## Density of ScMn2BiO6 (R3) as a function of biaxial strain in the (0001) plane

We determine, with MACE-MPA-0 in MACE, the biaxial strain in the (0001) plane at which ScMn2BiO6 (R3) attains a density of 6.309 g/cm³ to within 0.008 g/cm³. The accessible settings are restricted to -2.4, -1.6, -0.8 and 0 %.

At 0 %, the result is 6.208 g/cm³.

The value is too low. Since stretching a crystal usually lowers its density, the next setting is −1.6 %, which gives 6.314 g/cm³. The result lies within tolerance, so the search stops after two runs.